Which of 12 crystals that contain nitrogen has a minimum direct gap of 3.2 eV, to within 0.1 eV? Candidates are calculated one after another with vdW-DF-C09 in SIESTA. Previous calculations give the following values of the mean nearest-neighbour distance for the candidates.

```
candidate    structure  mean nearest-neighbour distance (Å)
Ca2HN            P-3m1                                2.447
Ge3Sn3N8            R3                                1.937
LuScIn2N4         P2/m                                2.297
Sr2ZrHfN4         C2/m                                2.342
AlN        zinc blende                                1.904
Ge2N2O          Cmc2_1                                1.821
YIn2N3            Immm                                2.343
LiH2N          P-42_1m                                1.320
YSc2In2N5         I4mm                                2.270
LiH2N         P4_2/ncm                                1.321
NaN3              R-3m                                1.525
YSc2Al2N5         I4mm                                2.101
```

Previous results for crystals that contain nitrogen suggest that the minimum direct gap is mostly smaller when the mean nearest-neighbour distance is larger, and the candidates are chosen accordingly. The search begins with YSc2In2N5, for which the calculated minimum direct gap is 0.6 eV. Too low. The search turns to NaN3, whose mean nearest-neighbour distance of 1.525 Å is smaller, and finds 4.2 eV. From the last two results, a linear estimate suggests a mean nearest-neighbour distance of about 1.732 Å. The nearest candidate still available is Ge2N2O, with a mean nearest-neighbour distance of 1.821 Å. It returns 2.8 eV. After three runs, the search is closed without a result. The rule used to select candidates, taken together with the values already computed, places the required mean nearest-neighbour distance between 1.525 Å and 1.821 Å. No untried candidate lies in this range. Of the crystals examined, Ge2N2O came nearest, with 2.8 eV.